We want to find the share of Ti replaced by Hf at which ZrTi3O8 (C222) has a band gap of 4.3 eV, give or take 0.1 eV. To do so, we run calculations with PBE in VASP 6.6.1. Only the following settings can be computed: 0, 33.3, 66.7 and 100 %.

Starting at 66.7 %, the calculation returns 3.0 eV.

The value is below the target, but from one run we cannot yet tell which way the setting should change. A second run at 100 % gives 4.2 eV. This result is within the tolerance, which brings the search to an end.